## Searching crystals that contain yttrium for a crystal with a wanted transverse speed of sound

We search 11 crystals that contain yttrium for one with a transverse speed of sound of 4.5 km/s (to within 0.1 km/s), calculating candidates one by one with PET-MAD-S 1.6 in UPET.

For all candidates, the mean atomic mass is known in advance:

```
candidate	structure	mean atomic mass (u)
YMgAg	P-62m	73.7
Y4Sc3InN8	P2/m	44.8
NaYTeSe	R3m	79.6
YHg	CsCl type	144.7
NaY2Zn8In	Pmm2	69.9
YScAl4N6	Pm	27.2
YSc2InAs4	I4/mmm	74.2
Y2Al5N7	R-3m	29.3
Y2ClF	R3m	58.1
Y2ScInN4	R3m	49.2
YScIn2N4	Pmm2	52.4
```

In earlier results for crystals that contain yttrium, candidates with a higher mean atomic mass were mostly those with a lower transverse speed of sound. This informs which one we try next.

The first result, for NaY2Zn8In, is 2.1 km/s.

Since the value falls short, we try YScAl4N6, whose mean atomic mass is lower at 27.2 u. It gives 4.7 km/s.

Drawing a straight line through the latest two results gives a mean atomic mass of about 30.5 u. We calculate Y2Al5N7 (29.3 u) and obtain 5.4 km/s.

For Y2Al5N7, the value went the wrong way despite its mean atomic mass, which shows that other factors matter too. The search goes on. To bring the value down, the search moves to a higher mean atomic mass and takes YScIn2N4 (52.4 u), which gives 3.9 km/s.

A linear estimate from the last two points suggests a mean atomic mass near 43.2 u. Of those left, Y4Sc3InN8, at 44.8 u, comes closest and yields 4.6 km/s.

That matches the target of 4.5 km/s, so this is the crystal sought.